Which of 8 crystals that contain bismuth has a formation energy of -2.3902 eV/atom, within 0.0900 eV/atom? We calculate the formation energy one candidate at a time with PBEsol in VASP.

Known values of the mean nearest-neighbour distance, taken from earlier calculations, are given for all candidates in the table.

```
candidate        structure  mean nearest-neighbour distance (Å)
CaMgMn2Bi4            Pmm2                                2.981
GePbBi2Te5              P1                                2.950
CuPdSnBi              P3m1                                2.668
KNa2BiF6             Fm-3m                                2.473
In2BiSbSe2S2        P2_1/m                                2.877
MgSn2Bi2              R-3m                                3.049
MgNiBi        half-Heusler                                2.676
ScAlBi2O6              R-3                                2.034
```

Among crystals that contain bismuth, a larger mean nearest-neighbour distance has mostly gone with a higher formation energy in earlier results, and the search uses this as a guide. We start with In2BiSbSe2S2, which gives -0.3352 eV/atom. Above target, so we choose a smaller mean nearest-neighbour distance. ScAlBi2O6 (2.034 Å) gives -2.3169 eV/atom. The search is therefore over: this crystal meets -2.3902 eV/atom.